This search looked among 9 crystals that contain oxygen for one with a band gap of 6.682 eV, within 0.100 eV. Candidates were calculated one after another using HSE06@PBE in GPAW 26.7.0. All crystal structures came from an earlier relaxation with PBE.

The mean atomic mass was available for all candidates before the search and is shown in the following table.

| candidate | mean atomic mass (u) |
|---|---|
| Zn3Sb2O8 (C2/c) | 43.7 |
| LaLuAl2O6 (P-3m1) | 46.4 |
| MgCd2SnO4 (Pmm2) | 54.0 |
| SiGe2SnO8 (P2) | 35.0 |
| SiGeSn2O8 (Immm) | 38.8 |
| ZrSi2SnO8 (P1) | 32.8 |
| CaLiLaHf3O9 (P3m1) | 57.7 |
| Li2AlGaO4 (C2/m) | 21.8 |
| CaCO3 (Ama2) | 20.0 |

Among crystals that contain oxygen, a higher mean atomic mass mostly went with a smaller band gap in earlier results, and the search made use of this.

The search started from SiGe2SnO8, which gave 3.581 eV.

The value fell short of the target, so the search moved to a lower mean atomic mass, taking CaCO3 (20.0 u). It gave 6.708 eV.

The search ended here, since this crystal was the one being looked for.